Which of 12 crystals that contain copper has a volume per atom of 11.30 Å³, within 0.70 Å³? I calculate the volume per atom one candidate at a time with HSE06 in the unnamed plane-wave code.

The mean atomic mass is already known for each candidate, as listed below.

| candidate | structure | mean atomic mass (u) |
|---|---|---|
| Cu3AsS4 | P-43m | 49.23 |
| Cu2HgGeTe4 | I-42m | 113.84 |
| In2CuBiSe2 | I-4m2 | 110.02 |
| SrCuSeF | P4/nmm | 62.28 |
| AlCu2Mo | P4/mmm | 62.51 |
| CuSn2 | I4/mcm | 100.32 |
| BaNiCu2 | R3m | 80.78 |
| Ga2CuAgTe2SeS | P1 | 84.64 |
| GaCuS2 | I-42d | 49.35 |
| Al2Ni3Cu | P4/mmm | 48.93 |
| Cu2GeO3 | Cm | 41.29 |
| NiCuO2 | I4_122 | 38.56 |

Guide for the choice: in earlier results for crystals that contain copper, crystals with a higher mean atomic mass have mostly had a larger volume per atom.

The search begins with GaCuS2, with a volume per atom of 18.95 Å³. That is too high, so I turn to a crystal with a lower mean atomic mass: NiCuO2, at 38.56 u. It gives 10.25 Å³. A straight line through the last two results puts the target at a mean atomic mass of about 39.86 u. Of those left, Cu2GeO3 comes nearest (41.29 u), and it gives 11.61 Å³. That puts it within the tolerance of the target, so this is the crystal sought, found after three runs.